**Matching a wanted ionisation energy within films that contain indium**

Which of 9 films that contain indium has an ionisation energy of 5.135 eV, within 0.080 eV? I worked through them one at a time with PBE calculations in Quantum ESPRESSO.

For each candidate, the band gap is known from earlier calculations and is shown below.

```
candidate	crystal structure	film	band gap (eV)
In2S3(10-11)	R-3c	8.2 Å	1.4
Sc3Al2InN6(11-20)	–	9 Å, In at the surface	0.5
In4SbAsP2(010)	Cm	8.7 Å	0.9
Al4InAs2P3(11-20)	R3m	4.0 Å	2.1
SrIn2SbP(11-20)	P6_3mc	8.8 Å	0.3
GaInBiI(10-10)	P6_3mc	4.4 Å	0.5
Ga2InN3(010)	Cm	5.0 Å	0.6
Ga4InP5(100)	Imm2	4.0 Å	1.9
AlIn2N3(100)	–	10 Å, In at the surface	0.8
```

I chose the next candidate using a trend from earlier results: for films that contain indium, a larger band gap mostly means a higher ionisation energy.

For SrIn2SbP(11-20), my first candidate, the ionisation energy is 3.692 eV.

The value is too low, so In2S3(10-11) is tried next for its larger band gap of 1.4 eV. It gives 6.723 eV.

Fitting a straight line to the last two results, the target should be at a band gap of roughly 0.8 eV. The closest remaining candidate is AlIn2N3(100) (0.8 eV), which gives 5.157 eV.

This is the one, and the search ends here.